Biaxial strain in the (001) plane required for a target density in Ta2O5 (C2/c)

The target is a density of 8.48 g/cm³ for Ta2O5 (C2/c), within 0.02 g/cm³, and the setting to be found is the biaxial strain in the (001) plane. All runs use SevenNet-0 in SevenNet 0.13.0. Only the settings -1.2, 0, +1.2 and +2.4 % can be used for the calculations.

A first run at 0 % gives 8.43 g/cm³. With the result too low, the choice of the next setting follows from the fact that stretching a crystal usually lowers its density. Running -1.2 % gives 8.55 g/cm³. Since -1.2 % and 0 % are adjacent settings and their results enclose 8.48 g/cm³ without meeting the tolerance, no setting satisfies the search. The nearest result, 8.43 g/cm³, belongs to 0 %. Linear interpolation between the two results suggests about -0.5 % for 8.48 g/cm³.